Searching films that contain carbon for a target ionisation energy

Which of 13 films that contain carbon has an ionisation energy of 5.722 eV, within 0.100 eV? Candidates are calculated one at a time with r2SCAN using the unnamed plane-wave code.

The following values of the band gap were calculated earlier. There is one per candidate.

<table>
<tr><th>candidate</th><th>crystal structure</th><th>film</th><th>band gap (eV)</th></tr>
<tr><td>CdCN2(11-20)</td><td>R-3m</td><td>5.3 Å</td><td>2.5</td></tr>
<tr><td>Si2CN4(010)</td><td>P2_1/m</td><td>4.1 Å</td><td>1.1</td></tr>
<tr><td>HfSiC2(11-20)</td><td>R3m</td><td>9.8 Å</td><td>1.0</td></tr>
<tr><td>TaC(110)</td><td>zinc blende</td><td>6.8 Å</td><td>0.3</td></tr>
<tr><td>ZnCN2(110)</td><td>I-42d</td><td>12.4 Å</td><td>3.5</td></tr>
<tr><td>KSrCO3F(11-20)</td><td>P-6m2</td><td>7.8 Å</td><td>4.2</td></tr>
<tr><td>Si6GeC(11-20)</td><td>R3m</td><td>3.7 Å</td><td>0.7</td></tr>
<tr><td>Sc2SeC(11-20)</td><td>R3m</td><td>11.4 Å</td><td>1.3</td></tr>
<tr><td>KCSN(010)</td><td>Pbcm</td><td>16.4 Å</td><td>4.6</td></tr>
<tr><td>LaBC(100)</td><td>I4mm</td><td>8.0 Å</td><td>0.6</td></tr>
<tr><td>RbSrCO3F(11-20)</td><td>P-6m2</td><td>5.3 Å</td><td>4.2</td></tr>
<tr><td>GeC(10-10)</td><td>wurtzite</td><td>14.1 Å, H-capped</td><td>2.9</td></tr>
<tr><td>Si4GeC(110)</td><td>P-1</td><td>13.8 Å</td><td>0.2</td></tr>
</table>

Among films that contain carbon, a larger band gap usually goes with a higher ionisation energy. The search uses this to pick the next candidate. For LaBC(100), the first candidate, the ionisation energy is 1.922 eV. This is too low. So a crystal with a larger band gap is next: KCSN(010), with 4.6 eV. It gives 6.180 eV. This is too high. So a crystal with a smaller band gap is next: KSrCO3F(11-20), with 4.2 eV. It gives 5.668 eV. The search is complete after three runs. This crystal meets the target.